**Finding a target formation energy among crystals that contain sulfur**

It is to be determined which of 10 crystals that contain sulfur reaches a formation energy of -2.49 eV/atom, with a tolerance of 0.09 eV/atom. The calculations are run one candidate at a time in VASP, with SCAN. The table below gives the known mean atomic mass of every candidate.

| candidate | structure | mean atomic mass (u) |
|---|---|---|
| Hf3Nb2S10 | I4/mmm | 69.5 |
| GaAgHg2S4 | Pmn2_1 | 88.4 |
| SbS | NiAs type | 76.9 |
| Sr2CaS3 | P-3m1 | 51.9 |
| Ga2CdS4 | I-4 | 54.3 |
| Sr4TeS3 | Pm-3m | 71.8 |
| La3AgSiS7 | P6_3 | 64.8 |
| La2HS2F | P-6m2 | 60.3 |
| GeS | rock salt | 52.3 |
| Hg4SeS3 | P3m1 | 122.2 |

Among crystals that contain sulfur, a higher mean atomic mass has mostly been found together with a higher formation energy in earlier results. The choice of the next candidate was guided by this. For Sr4TeS3, the first candidate, a formation energy of -2.26 eV/atom is calculated. The result is above the target. La3AgSiS7, whose mean atomic mass is lower (64.8 u), is calculated next, and -1.88 eV/atom is obtained. The result for La3AgSiS7 moved away from the target, against the rule of thumb, so the mean atomic mass is not all that counts. The search is continued. Since the value is too high, a lower mean atomic mass is looked for. GeS (52.3 u) is chosen and gives -0.21 eV/atom. For GeS, the value moved away from the target, contrary to the rule of thumb. The mean atomic mass is therefore not the only factor, and the search goes on. With the result above the target, Sr2CaS3 is calculated next, as its mean atomic mass of 51.9 u is lower. This yields -2.46 eV/atom. This crystal is therefore the one that was sought, and the search ends after four runs.